Target: a maximum zone-centre phonon frequency without LO shift of 219.88 cm⁻¹, within 20.00 cm⁻¹, among 10 crystals of three elements. Candidates are calculated one at a time with PBEsol in GPAW 26.7.0. For each candidate, the bulk modulus is already available from earlier calculations. Values are listed below.

| candidate | structure | bulk modulus (GPa) |
|---|---|---|
| LiGaC | half-Heusler | 130.7 |
| CdCoF4 | Cmmm | 102.6 |
| MgZnO2 | P3m1 | 131.3 |
| KLi2Sb | Heusler | 26.8 |
| CsLuF4 | R-3m | 56.1 |
| TiSiC2 | P-4m2 | 190.2 |
| Pb3SeS2 | P-3m1 | 58.0 |
| PbZrO3 | cubic perovskite | 169.9 |
| K6SeS2 | I4/mmm | 19.6 |
| TaSbO5 | Pmc2_1 | 162.9 |

For crystals of three elements, earlier results indicate that bulk moduli and maximum zone-centre phonon frequencies without LO shift mostly rise together. Candidates are chosen accordingly.

1. Starting with CsLuF4, the calculation gives 470.69 cm⁻¹.
2. A candidate with a lower bulk modulus should bring the value down. The next one is K6SeS2, whose bulk modulus is 19.6 GPa, and it gives 204.93 cm⁻¹.

This crystal is the one sought. Search complete.